# Which of the crystals that contain strontium has the wanted elastic constant C12

Among 9 crystals that contain strontium, we looked for one with an elastic constant C12 of 29 GPa, within 3 GPa. The elastic constant C12 was calculated with GAM in VASP 6.6.1, candidate by candidate.

The mean nearest-neighbour distance of every candidate was already known from earlier calculations. Here they are.

```
candidate,structure,mean nearest-neighbour distance (Å)
Sr2Au2AsP,P-6m2,2.850
SrCa2S3,P-3m1,2.913
SrCa2SbN,P4/mmm,2.715
SrRhAs,P6_3/mmc,2.765
SrB2C2,I4/mcm,1.820
SrCa2Te3,P-3m1,3.288
SrIrAs,P6_3/mmc,2.753
SrCa2Se3,P-3m1,3.060
SrCa2AsN,P4/mmm,2.659
```

The choice followed earlier results for crystals that contain strontium. In these, the elastic constant C12 was mostly lower where the mean nearest-neighbour distance was larger.

1. Sr2Au2AsP was calculated first. The elastic constant C12 was 45 GPa.
2. Above the target. A crystal with a larger mean nearest-neighbour distance was needed. We took SrCa2Se3 (3.060 Å), which gave 23 GPa.
3. The linear estimate gave a mean nearest-neighbour distance of about 3.003 Å. SrCa2S3, at 2.913 Å, was the nearest candidate left. Its result was 28 GPa.

That was within the tolerance, so this crystal was the one sought. No more crystals were tried.